The pressure at which the maximum zone-centre phonon frequency without LO shift of AlCo (CsCl type) reaches 341 cm⁻¹, within 2 cm⁻¹, is sought by calculations with PBE in VASP 6.6.1. Calculations can be carried out at 0, 1.5, 3 and 6 GPa and at no other settings.

A first run is made at 0 GPa and gives 327 cm⁻¹.

The first run was made at one end of the available settings, and its value was too low. Only settings on one side remain, so 1.5 GPa was run next. It gave 332 cm⁻¹.

A linear estimate from the last two runs places the target at about 4.2 GPa. The run is made at 3 GPa, the nearest available setting, and gives 337 cm⁻¹.

Since the target was approached but not reached, the next run is made further on, at 6 GPa, giving 346 cm⁻¹.

341 cm⁻¹ is bracketed by the results for 3 GPa and 6 GPa, two neighbouring settings, but neither result is within the tolerance, so no setting is found. The nearest result, 337 cm⁻¹, was obtained for 3 GPa. Interpolation along a straight line between the two gives about 4.3 GPa.

All runs are reported below in the sequence in which they were performed.

```
pressure (GPa)  max. phonon at Γ, no LO shift (cm⁻¹)
0                                                327
1.5                                              332
3                                                337
6                                                346
```